Among 10 crystals that contain hafnium we look for a crystal whose minimum direct gap is 2.1 eV to within 0.1 eV. Each candidate is calculated separately with PBE+D3(BJ), using VASP 6.6.1. Earlier calculations give the following values of mean nearest-neighbour distance for the candidates.

\begin{tabular}{lrr}
\hline
candidate & structure & mean nearest-neighbour distance (Å) \\
\hline
Hf2BrN2Cl & Pmm2 & 2.30 \\
HfS2 & CdI2 type & 2.54 \\
HfSn3S8 & C2/m & 2.56 \\
Hf2TiSnS8 & Cm & 2.49 \\
Hf2SnS6 & P-3m1 & 2.55 \\
HfSb2H2O6 & P-3m1 & 1.83 \\
ZrHfS4 & P2\_1/m & 2.54 \\
Hf3SnS8 & P2/m & 2.53 \\
HfIN & R-3m & 2.44 \\
HfZnAl2O6 & P-3m1 & 1.89 \\
\hline
\end{tabular}

For crystals that contain hafnium, earlier results suggest that a larger mean nearest-neighbour distance usually comes with a smaller minimum direct gap, so the choice follows that trend. For HfSb2H2O6, chosen first, the result is 2.9 eV. A candidate with a larger mean nearest-neighbour distance should bring the value down. The next one is Hf2BrN2Cl, whose mean nearest-neighbour distance is 2.30 Å, and it gives 2.1 eV. With a result this close to 2.1 eV, this crystal is the one looked for, and the search is complete.